The search concerns 9 crystals of space group P4mm, and the goal is an effective hole mass of 1.551 mₑ, within 0.040 mₑ. With LDA in SIESTA, the candidates are calculated one at a time.

For every candidate the band gap is already known from earlier calculations. The table below collects these values.

\begin{tabular}{lr}
\hline
candidate & band gap (eV) \\
\hline
Mg4Te2SeS & 0.95 \\
Cs3TaNb2O9 & 1.43 \\
PbZrO3 & 2.14 \\
ZnSn3O4 & 0.34 \\
HfPbO3 & 2.22 \\
Na6Cr2BrClO8 & 2.74 \\
BaTaNO2 & 0.61 \\
SrTaNO2 & 0.64 \\
CaTaNO2 & 1.12 \\
\hline
\end{tabular}

Within crystals of space group P4mm, earlier results show the effective hole mass mostly rising as the band gap does, so that a larger band gap points to a larger effective hole mass. This guides the selection.

We begin with Na6Cr2BrClO8, which gives 4.629 mₑ.

Above the target as it is, this result calls for a crystal with a smaller band gap. The choice falls on Mg4Te2SeS, with 0.95 eV, which gives 0.540 mₑ.

A straight line through the last two results puts the target at a band gap of about 1.39 eV. Of the crystals left, Cs3TaNb2O9 comes nearest, at 1.43 eV, and gives 1.548 mₑ.

That matches the target of 1.551 mₑ within the tolerance, so this is the crystal that was looked for.